Screening crystals that contain arsenic for a given minimum direct gap

The task is to find, among 13 crystals that contain arsenic, a crystal with a minimum direct gap of 1.175 eV, within 0.090 eV. We calculate the minimum direct gap for one candidate after another, with vdW-DF-cx in SIESTA 5.4.2. Earlier calculations provide the volume per atom of every candidate, which we collect here.

| candidate | structure | volume per atom (Å³) |
|---|---|---|
| Al2AsP | R3m | 22.12 |
| Al2SbAs | P-4m2 | 26.49 |
| Al3SbAs2 | P3m1 | 25.57 |
| NaLi2As | Heusler | 17.00 |
| AlGa2SbAs2 | Cm | 25.48 |
| Zn2Si2As3P | C2 | 21.38 |
| MgBe2As2 | P-3m1 | 16.11 |
| LiAsO3 | R-3 | 9.89 |
| Cs2AgAsCl6 | Fm-3m | 28.06 |
| BaMgAsF | P4/nmm | 23.06 |
| In6AsP5 | R3 | 26.64 |
| GaAs | zinc blende | 23.61 |
| Al5As4P | R3m | 22.88 |

Earlier results for crystals that contain arsenic show that those with a larger volume per atom mostly have a smaller minimum direct gap. We use this to guide the choice of candidates.

We start the search with LiAsO3 and obtain 3.231 eV. Since the value is too high, the next candidate should have a larger volume per atom. We take Zn2Si2As3P, with 21.38 Å³, which gives 1.223 eV. This crystal is the one we were looking for, so the search ends here.